The aim here is to find the strain along [110] under uniaxial stress at which Mn2ZnAu (P4/mmm) has a Fermi velocity of 4.394 ×10⁵ m/s, within 0.005 ×10⁵ m/s, using PBE calculations in VASP. The workflow supports runs at the following settings only: 0, +0.75, +1.5 and +2.25 %.

At +2.25 %, the initial run yields 4.289 ×10⁵ m/s. With the first run at the limit of the range giving too low a value, the remaining settings all lie on one side of it. Of these, +0.75 % is taken next. The result is 4.382 ×10⁵ m/s. This moves towards the target without reaching it. Continuing in the same direction, 0 % gives 4.397 ×10⁵ m/s. As this falls within the tolerance, the search is complete after three runs.

Each run discussed in this section appears in the table below, listed in the order in which it was made.

```
strain (%),mean Fermi velocity (×10⁵ m/s)
2.25,4.289
0.75,4.382
0,4.397
```